Here the biaxial strain in the (11-20) plane serves as the setting to be tuned. The goal is a mean nearest-neighbour distance of 2.224 Å for TaNbN2 (P-6m2), within 0.001 Å, as calculated with PET-MAD-S 1.6 in UPET 0.3.1. The available runs cover the settings 0, +1, +2 and +3 %. No other setting can be run.

Starting at 0 %, the calculation returns 2.204 Å. The last result was too low. The correction follows from the fact that stretching a crystal usually moves its atoms apart. The next run was made at +2 %. This gave 2.218 Å. A linear estimate puts the target at roughly +2.9 %. The nearest setting, +3 %, gives 2.225 Å. This result lies within the tolerance, so the search ends here.

For reference, the following table gathers the runs in their original order.

| strain (%) | mean nearest-neighbour distance (Å) |
|---|---|
| 0 | 2.204 |
| 2 | 2.218 |
| 3 | 2.225 |